Finding the biaxial strain in the (11-20) plane that gives HfMn2 (P6_3/mmc) a chosen volume per atom

The aim here is a volume per atom of 13.028 Å³ for HfMn2 (P6_3/mmc), to within 0.020 Å³, by adjusting the biaxial strain in the (11-20) plane. Each trial is a calculation with LDA in VASP 6.6.1. It helps to keep in mind that the calculations cover just -2, -1, 0, +1 and +2 %, and nothing beyond these settings.

We begin at 0 %, which gives 13.112 Å³. With the current result too high, physics offers a clear hint: stretching a crystal usually gives it more volume. Following that hint, the search moves to -2 %, which gives 12.935 Å³. Drawing a straight line through the two most recent results points to about -0.9 %. We take the closest setting, -1 %, and get 13.024 Å³. This result is within the tolerance, which brings the search to an end.